The question here is which of 14 crystals that contain niobium has a mean nearest-neighbour distance of 2.1851 Å, within 0.0300 Å. We calculate the mean nearest-neighbour distance for one candidate at a time, using PET-OMat-S in UPET 0.3.1.

The mean atomic mass is known beforehand for all candidates and is given in the following table.

| candidate | structure | mean atomic mass (u) |
|---|---|---|
| LiZrNbAg | Pmm2 | 75 |
| TaNbW2 | Pm | 160 |
| Nb2Cu3Ag | R-3m | 81 |
| NbVSi2 | R-3m | 50 |
| Nb2W3Mo3 | R-3m | 128 |
| Ta2NbCN2 | Cm | 82 |
| NbW2SiGe5 | Cm | 95 |
| Nb3V | Pmma | 82 |
| NbMoCN | P4/mmm | 54 |
| HfNb2O6 | P4_2/mnm | 51 |
| TaNbN2 | P2/m | 75 |
| TaNb3Mo2C3 | P3m1 | 76 |
| TaNbBi2 | Imm2 | 173 |
| Hf2Nb | P-3m1 | 150 |

Earlier results for crystals that contain niobium show that those with a higher mean atomic mass mostly also have a larger mean nearest-neighbour distance. We used this to guide the choice of candidates.

The first candidate is HfNb2O6, and its mean nearest-neighbour distance comes out as 2.0364 Å.

Since the value is too low, the next choice is TaNbN2, with a higher mean atomic mass of 75 u. Its result is 2.1530 Å.

The last result falls short, so we go to Nb2Cu3Ag, where the mean atomic mass is higher (81 u). The calculation gives 2.6439 Å.

Since the value is too high, the next choice is TaNb3Mo2C3, with a lower mean atomic mass of 76 u. Its result is 2.1651 Å.

This crystal therefore meets the requirement, which completes the search after four runs.